Using PBEsol in VASP 6.6.1, we look for the pressure at which Li6Br3N (Fm-3m) has a volume per atom of 15.8 Å³, give or take 0.2 Å³. The settings we can compute are limited to 0, 4, 8, 12 and 16 GPa.

The first run, at 0 GPa, gives 17.5 Å³.

With the value too high at this point, the physics helps: pressure lowers the volume per atom. Following that, the next setting is 4 GPa, which gave 15.7 Å³.

That is inside the tolerance for a target of 15.8 Å³, so we stop after two runs.